**CdO (rock salt): transverse speed of sound against share of Cd replaced by Ca**

This run series determines the share of Cd replaced by Ca at which the transverse speed of sound of CdO (rock salt) reaches 2.7 km/s, within 0.1 km/s. Each run is a PET-OMAD-S calculation in UPET 0.3.1. The available settings are limited to 0, 25, 50, 75 and 100 %.

The starting setting is 100 %. The calculated value there is 4.7 km/s. An extreme setting was used first. Its result is too high. This leaves the settings on one side only. The workflow selects 50 % from them and obtains 3.3 km/s. A straight line through the last two runs reaches the target at about 29 %. The nearest available setting is 25 %. The run at 25 % gives 2.9 km/s. More change in the same direction is needed. The next run uses 0 %. It yields 2.4 km/s. For 0 % and 25 %, the two results lie on opposite sides of 2.7 km/s. These settings are neighbours, so no setting in between can be tried. Neither result is within the tolerance. The closer one is 2.9 km/s, from 25 %. Linear interpolation gives an estimate of about 15 %.